The aim is to find the thickness of a hydrogen-capped film with (111) faces at which Si (diamond) has a band gap of 1.7 eV, to within 0.1 eV. Calculations use r2SCAN in VASP 6.6.1. The crystal structures had been relaxed with PBE before these calculations. The setting can take the values 6.3, 9.5, 12.6 and 15.8 Å, and runs at intermediate settings are not possible.

At 15.8 Å, the first result is 1.1 eV.

Run one was made at the edge of the available settings. Its value was too low, which leaves settings on one side only. Setting 12.6 Å comes next and gives 1.2 eV.

Going further in the same direction, the run at 9.5 Å gives 1.4 eV.

Since the last step fell short, we go on to 6.3 Å, which returns 1.7 eV.

The result is close enough to 1.7 eV, and no further runs are needed.

The runs from this report are summarised below in the order they were made.

```
thickness (Å)  band gap (eV)
15.8                     1.1
12.6                     1.2
9.5                      1.4
6.3                      1.7
```